We want to find, among 11 films that contain manganese, one with a maximum atomic spin moment of 4.12 μB (within 0.08 μB). Each candidate is calculated in turn using RPBE in VASP 6.6.1. All structures used here come from an earlier relaxation with PBE. Earlier calculations give the density of states near the Fermi level for every candidate, listed below.

| candidate | crystal structure | film | DOS within 0.2 eV of the Fermi level (states/eV per atom) |
|---|---|---|---|
| Nb5V2Mn3(010) | – | 11 Å, V at the surface | 1.093 |
| Mn3AsP2(001) | – | 9 Å, As at the surface | 0.691 |
| MgMnGe(100) | P4/nmm | 9.7 Å | 0.791 |
| MnPt3(111) | Cu3Au type | 11.3 Å | 0.893 |
| MnP(001) | – | 9 Å, P at the surface | 0.616 |
| Mn3BP2(001) | – | 9 Å, B at the surface | 0.763 |
| Mn3SbP2(001) | – | 9 Å, Sb at the surface | 0.644 |
| MnZnPd2(110) | Pmmm | 9.0 Å | 0.391 |
| MnAlAu2(110) | Heusler | 4.5 Å | 0.486 |
| Nb5Mn3Fe2(010) | – | 11 Å, Fe at the surface | 1.015 |
| MnFeTe2(11-20) | P-3m1 | 8.3 Å | 0.998 |

Earlier results for films that contain manganese suggest that a higher density of states near the Fermi level usually goes with a smaller maximum atomic spin moment, and we use that to guide the choice.

Starting with MnP(001), the calculated maximum atomic spin moment is 2.44 μB. The value is below the target. A crystal with a lower density of states near the Fermi level is needed, so I took MnZnPd2(110) (density of states near the Fermi level of 0.391 states/eV per atom), and it gives 4.05 μB. That is within tolerance, so this crystal is the answer to the search.